At which biaxial strain in the (001) plane does the mean nearest-neighbour distance of Mn3In2Re3C2 (P-4m2) reach 2.159 Å, within 0.002 Å? Calculations with MACE-MPA-0 in MACE answer this. The available settings are limited to -4.5, -3, -1.5 and 0 %.

The first run, at -4.5 %, gives 2.139 Å.

It is known that stretching a crystal usually moves its atoms apart. The value so far being too low, -3 % was chosen next and gave 2.159 Å. The value is close enough to the target, so no further run is needed. The search took two runs.